This work finds, by PBEsol calculations with VASP 6.6.1, the pressure for which the mean nearest-neighbour distance of Sr2ZrHfO6 (P4/mmm) equals 2.167 Å to within 0.003 Å. The accessible settings are limited to 0, 4, 8 and 16 GPa.

We start at 0 GPa and obtain 2.222 Å. Because pressure usually brings the atoms closer together, a result that is too high points to 4 GPa as the next setting. This run gives 2.206 Å. Linear estimation from the last two points suggests about 13.8 GPa, so 16 GPa is run next, yielding 2.165 Å. Since this matches the target of 2.167 Å within the tolerance, no further runs are needed.